Tuning the volume per atom of TaAu3Te2S2 (Cmm2) by biaxial strain in the (010) plane

The question is which biaxial strain in the (010) plane brings the volume per atom of TaAu3Te2S2 (Cmm2) to 28.19 Å³, within 0.04 Å³. It is answered with MACE-MPA-0 in MACE 0.3.16. Values are available at -2.4, -1.6, -0.8 and 0 %. Other settings have no entries.

We start at 0 %. This gives 28.44 Å³. The current value is too high. The next setting is -0.8 %, because stretching a crystal usually gives it more volume. The result is 28.16 Å³.

The target is met at -0.8 %, with 28.16 Å³, after two runs. For exactly 28.19 Å³, interpolation between the runs gives about -0.714 %.